## Ti2TaAl6 (C222): finding the pressure that gives the wanted density

At what pressure does the density of Ti2TaAl6 (C222) reach 5.32 g/cm³, within 0.04 g/cm³? We answer this with PBEsol calculations in GPAW. Keep the available settings in mind. They are 0, 5, 10 and 20 GPa, and nothing in between.

The first run, at 0 GPa, gives 4.90 g/cm³. The last value was too low. Since pressure raises the density, the right move is toward 10 GPa. The result there is 5.29 g/cm³. That is within the tolerance, so the search stops here.